Finding the share of Be replaced by Zn that gives BeS (zinc blende) the desired density

The search described below seeks the share of Be replaced by Zn at which BeS (zinc blende) has a density of 3.77 g/cm³, within 0.08 g/cm³, with every run done with PBE in VASP 6.6.1. Runs are available at 0, 25, 50, 75 and 100 % and at no other settings, which means the setting in question can only be one of these.

The first run, at 25 %, gives 2.89 g/cm³. As the result is too low and the direction of change is not yet known, the next run is placed at 75 %, which yields 3.72 g/cm³. Since the value is within the tolerance, the search ends at this run, having used two runs in total.